The task is to find which of 10 films with (0001) faces that contain cobalt has a density of states near the Fermi level of 1.103 states/eV per atom, within 0.040 states/eV per atom. We calculate the density of states near the Fermi level for one candidate at a time with PBE in GPAW.

Here are the mean nearest-neighbour distances of the candidates, all from earlier calculations.

| candidate | crystal structure | film | mean nearest-neighbour distance (Å) |
|---|---|---|---|
| AlCo2Si2(0001) | P-3m1 | 13.9 Å | 2.32 |
| Al2Co3(0001) | – | 10 Å, Al at the surface | 2.48 |
| Co3Ir2(0001) | – | 10 Å, Ir at the surface | 2.49 |
| FeCo2(0001) | CdI2 type | 6.2 Å | 2.49 |
| Co2Ag(0001) | – | 7 Å, Co at the surface | 2.72 |
| Co2Ru(0001) | CdI2 type | 12.5 Å | 2.51 |
| Ta2NbCo9(0001) | P-3m1 | 18.9 Å | 2.54 |
| Co(0001) | P6_3/mmc | 10.1 Å | 2.45 |
| Co3Cu2(0001) | – | 10 Å, Cu at the surface | 2.48 |
| NbCo3(0001) | P6_3/mmc | 6.2 Å | 2.50 |

Within films with (0001) faces that contain cobalt, earlier results link the two properties. Crystals with a larger mean nearest-neighbour distance mostly have a higher density of states near the Fermi level, and we pick the next candidate with this in mind.

The first candidate is Co3Cu2(0001), and its density of states near the Fermi level comes out as 0.838 states/eV per atom. Since the result is too low, the next candidate should have a larger mean nearest-neighbour distance. We take Co2Ru(0001) (2.51 Å) and get 1.544 states/eV per atom. We are above the target. The next crystal, Co3Ir2(0001), has a smaller mean nearest-neighbour distance (2.49 Å) and gives 1.091 states/eV per atom. Co3Ir2(0001), with 1.091 states/eV per atom, meets the target of 1.103 states/eV per atom. That took three runs.